## Finding the biaxial strain in the (010) plane that gives SiGeSn2O8 (Cmm2) a wanted density

We want the density of SiGeSn2O8 (Cmm2) to be 5.861 g/cm³, within 0.030 g/cm³, and vary the biaxial strain in the (010) plane to get there. The calculations use PBE in the unnamed code. The available settings are -1.5, 0, +1.5 and +3 %. Runs at other values are not possible.

A first calculation at 0 % gives 6.060 g/cm³. Current value: too high. Because stretching a crystal usually lowers its density, the search moves toward +3 %. Result: 5.770 g/cm³. The linear estimate from the last two runs is about +2.1 %. The nearest setting that can be used is +1.5 %. It gives 5.913 g/cm³. The best that the available settings offer is +1.5 %, with 5.913 g/cm³, and that is still outside the tolerance. The target 5.861 g/cm³ lies between the results for the neighbouring settings +1.5 % and +3 %. A straight line through those two results crosses the target at about +2.0 %.

The following table sets out each of these runs in the order in which it was made.

```
strain (%)  density (g/cm³)
0                     6.060
3                     5.770
1.5                   5.913
```